## Selection of a crystal with a required lattice parameter a from crystals of space group Cmmm

Which of 9 crystals of space group Cmmm has a lattice parameter a of 6.568 Å, to within 0.010 Å? Candidates are calculated one after another with PBE+U in Quantum ESPRESSO.

The following table lists the candidates together with their mean atomic mass, which is already known.

```
candidate,mean atomic mass (u)
SiGeO4,27.5
HfGeO4,52.5
TiGeO4,30.7
ZrSiO4,30.6
SnSiO4,35.1
HfTiO4,48.4
TiSiO4,23.3
HfSiO4,45.1
ZrGeO4,38.0
```

Previous results for crystals of space group Cmmm suggest that the lattice parameter a is mostly larger when the mean atomic mass is higher, and the candidates are chosen accordingly.

The first candidate is HfSiO4, whose lattice parameter a comes out as 6.378 Å. With the value too low, HfGeO4 is chosen next for its higher mean atomic mass of 52.5 u. The calculation returns 6.570 Å. The result is within the tolerance, and the search ends with this crystal.